Finding the share of In replaced by Pb that gives In4As3P (Amm2) a chosen lattice parameter a

I want to find the share of In replaced by Pb at which In4As3P (Amm2) has a lattice parameter a of 4.273 Å, within 0.003 Å. For this I use PBEsol in VASP. I can only run the calculation at 0, 6.25, 12.5 and 25 %, so I will restrict the search to these settings.

The first run, at 12.5 %, gives 4.326 Å. That is too high, and a single run does not tell me which way to go, so I try 25 % next. This gives 4.336 Å.

The direction was wrong, so I turn round and go to 6.25 %. This gives 4.291 Å. The value moved towards the target without reaching it, so I go further, to 0 %. It gives 4.271 Å. The result lies within the tolerance of the target, so I am done after four runs.